This section describes a search over 13 crystals that contain molybdenum. The target is a formation energy of -0.67 eV/atom, with a tolerance of 0.09 eV/atom, and each formation energy is computed with LAK in VASP, one candidate at a time. Below are the candidates together with their known mean atomic mass.

| candidate | structure | mean atomic mass (u) |
|---|---|---|
| WMoO6 | Fm-3m | 46.97 |
| Mo2Si3Ge | Amm2 | 58.13 |
| WMoO6 | R-3m | 46.97 |
| NbMo2N3 | P-6 | 54.47 |
| TiMo3N4 | P-3m1 | 48.97 |
| NbWMo2 | F-43m | 117.16 |
| ZrMoCN | R3m | 53.30 |
| HfW2MoSi5 | Cm | 86.95 |
| TiTa2Mo3 | P4/mmm | 116.27 |
| MoP | NiAs type | 63.46 |
| W2Mo2Si7Ge | P4mm | 69.07 |
| HfMoN2 | P-6m2 | 75.61 |
| Mo3Sn | Pm-3n | 101.64 |

For crystals that contain molybdenum, earlier calculations show that the formation energy is mostly higher where the mean atomic mass is higher. We made use of this trend when choosing candidates.

Our first candidate, WMoO6 (R-3m), gives a formation energy of -2.21 eV/atom.

To bring the value up, we take Mo3Sn, which has a higher mean atomic mass (101.64 u). This gives 0.10 eV/atom.

The next candidate is chosen with a straight line through the last two results, which meets the target at a mean atomic mass of about 83.42 u. This is closest to HfW2MoSi5 (86.95 u), which gives -0.14 eV/atom.

A linear estimate from the last two results gives a mean atomic mass of about 54.51 u. The closest remaining candidate is NbMo2N3, at 54.47 u. It gives -0.63 eV/atom.

That matches the target of -0.67 eV/atom, and the search stops after four runs.